We look for the pressure that brings the minimum direct gap of HfPbSO2 (P4/mmm) to 2.013 eV (tolerance 0.010 eV), calculating with HSE06@PBE in GPAW. The crystal structures were relaxed beforehand with PBE. Settings available for runs: 0, 3, 6 and 12 GPa. Intermediate values are not covered.

The search begins at 0 GPa, with a result of 2.128 eV. 6 GPa is tried next and gives 2.019 eV. It was the only direction left, because the first run used an extreme setting and its value was too high. With this result inside the tolerance, the search is complete.